The target is a c-axis Drude plasma energy of 5.0 eV, with a tolerance of 0.2 eV, among 15 crystals that contain aluminium. Each candidate is calculated in turn with PBE in VASP.

Earlier calculations give the Fermi velocity for every candidate, as listed here.

```
candidate         mean Fermi velocity (×10⁵ m/s)
AlCu (P4/nmm)                                8.9
AlCo3 (P-6m2)                                2.9
Hf2AlCu (P3m1)                               3.3
NbAlC2 (R-3m)                                6.7
TiAl2Ag (P-6m2)                              3.7
AlNiPt (P3m1)                                4.5
AlCoNi2 (R3m)                                2.2
Al2CuRu (P4/mmm)                             6.5
AlCo (NiAs type)                             3.5
AlNiAgPt (P4mm)                              5.2
Al3Co (P4/mmm)                               5.8
AlCoCu2 (R3m)                                3.3
TiTaAl2 (P4/mmm)                             4.8
TiAl2W (I4/mmm)                              4.3
Al2NiAg (P-6m2)                              7.2
```

Guided by earlier results for crystals that contain aluminium, the search assumes that a higher Fermi velocity mostly means a higher c-axis Drude plasma energy.

The search begins with AlCu, which gives 8.4 eV. Too high. The search turns to AlNiAgPt, whose Fermi velocity of 5.2 ×10⁵ m/s is lower, and finds 5.4 eV. Following a straight line through the previous two results, a Fermi velocity of about 4.7 ×10⁵ m/s should hit the target. The candidate nearest to that is TiTaAl2 (4.8 ×10⁵ m/s), giving 5.1 eV. The search ends here, since this crystal meets the target of 5.0 eV.